# Biaxial strain in the (110) plane required for a target mean nearest-neighbour distance in TiSiC2 (P-4m2)

To find at which biaxial strain in the (110) plane the mean nearest-neighbour distance of TiSiC2 (P-4m2) comes to 1.9088 Å, within 0.0005 Å, we ran calculations with LDA in CP2K 2026.2. The available settings are limited to -2.4, -1.6, -0.8 and 0 %, and no runs are possible between or beyond them.

A first run at -0.8 % gives 1.9157 Å. With the result too high, the choice of the next setting follows from the fact that stretching a crystal usually moves its atoms apart. Running -2.4 % gives 1.9090 Å. This is within the tolerance, so the search ends here after two runs.